Identification of a crystal with a specified entropy at 298 K among crystals that contain calcium

The objective was an entropy at 298 K of 52.4 J/(K·mol of atoms), within 0.9 J/(K·mol of atoms), from one of 14 crystals that contain calcium. Candidates were calculated one after another in Quantum ESPRESSO with PBEsol. From earlier calculations, the volume per atom was available for every candidate:

```
candidate              volume per atom (Å³)
CaScGeH (P-6m2)                       18.74
CaCd (CsCl type)                      26.78
Ca4TeSe3 (Pm-3m)                      26.84
Ca2TeSe (P4/mmm)                      28.33
Ca3TlCd2 (P-3m1)                      27.03
SrCa3O4 (Pm-3m)                       14.46
CaMgO2 (R-3m)                         11.43
CaMgGe (half-Heusler)                 25.17
CaCd2As2 (P-3m1)                      23.53
SrCa3 (Cu3Au type)                    43.22
Ca2TeS (P4/mmm)                       27.01
CaLa3 (Cu3Au type)                    35.37
CaCl2 (fluorite)                      24.22
CaAl2Si2 (P-3m1)                      20.57
```

Earlier results for crystals that contain calcium showed that those with a larger volume per atom mostly had a higher entropy at 298 K. This trend was used to choose the next candidate.

A first calculation for Ca2TeS returned 36.9 J/(K·mol of atoms). With the result too low, the search moved to a larger volume per atom: CaLa3 (35.37 Å³), which gave 52.7 J/(K·mol of atoms). This crystal satisfied the criterion, and the search was closed.